# Searching among crystals of space group R3m for a given bulk modulus

The task: find which of 10 crystals of space group R3m reaches a bulk modulus of 106.7 GPa, within 3.0 GPa, calculating one candidate at a time with vdW-DF-C09 in SIESTA. Earlier calculations supply the following values of mean nearest-neighbour distance:

| candidate | mean nearest-neighbour distance (Å) |
|---|---|
| ZnSiN2 | 1.788 |
| BiSb | 3.030 |
| Al2PN | 2.043 |
| Zn2SeS | 2.344 |
| Zn2AsI | 2.472 |
| CdPbSeS | 2.827 |
| GaAlAs2 | 2.471 |
| GaAlSb2 | 2.672 |
| Al2TeSe | 2.572 |
| InBSbP | 2.213 |

The choice is guided by earlier results for crystals of space group R3m: where the mean nearest-neighbour distance is larger, values of bulk modulus are mostly lower. The first result, for Al2TeSe, is 28.6 GPa. Too low. Moving to a smaller mean nearest-neighbour distance, the next candidate is ZnSiN2 (1.788 Å), which yields 176.9 GPa. Linear estimate from the last two results: a mean nearest-neighbour distance of about 2.159 Å. Next is InBSbP, nearest at 2.213 Å, giving 73.6 GPa. A linear estimate from the last two results points to a mean nearest-neighbour distance of about 2.077 Å. The nearest remaining candidate is Al2PN, at 2.043 Å, which gives 110.8 GPa. The results so far and the rule that guided the search place the wanted mean nearest-neighbour distance between 2.043 Å and 2.213 Å, but no untried candidate falls in that range. The closest result, after four runs, was that of Al2PN, at 110.8 GPa.